**Finding the biaxial strain in the (0001) plane that gives Al2GaInO6 (R3) the wanted maximum zone-centre phonon frequency without LO shift**

Question for this entry: at which biaxial strain in the (0001) plane does the maximum zone-centre phonon frequency without LO shift of Al2GaInO6 (R3) come to 629.05 cm⁻¹ (within 2.00 cm⁻¹)? I answer it with PBE runs in VASP. For this, I am restricted to runs at 0, +1, +2 and +3 %.

Run 1 at +1 %: 656.98 cm⁻¹.

The value is above the target. To find out which way to move, I ran +3 %, which gives 629.55 cm⁻¹. +3 % gives 629.55 cm⁻¹ and meets the target of 629.05 cm⁻¹. Total: two runs.